Calculations with PBEsol in VASP 6.6.1 are used to find the share of Mg replaced by Hf at which the Debye temperature of MgB2 (P6/mmm) equals 1039.53 K within 20.00 K. Only the settings 0, 33.3, 66.7 and 100 % are available for calculation, and no values in between can be run.

First, 33.3 %: the run gives 812.91 K.

Too low, but the direction is not yet clear from a single run. A second run at 66.7 % gives 766.04 K.

That moved away from the target. The next run is on the other side, at 0 %, and gives 1043.70 K.

That result is within the tolerance, and the search stops after three runs.